**Biaxial strain in the (0001) plane needed for a chosen density in AlGaInN3 (P3m1)**

Goal: find the biaxial strain in the (0001) plane that gives AlGaInN3 (P3m1) a density of 5.64 g/cm³, to within 0.01 g/cm³. Each run is an LAK calculation in VASP 6.6.1. Calculations exist for -2.4, -1.6, -0.8 and 0 % and for no other settings.

Starting at 0 % yields 5.50 g/cm³. So far the result is too low. We know that stretching a crystal usually lowers its density. This points to -1.6 %, which gives 5.64 g/cm³. The result meets the tolerance. We stop here.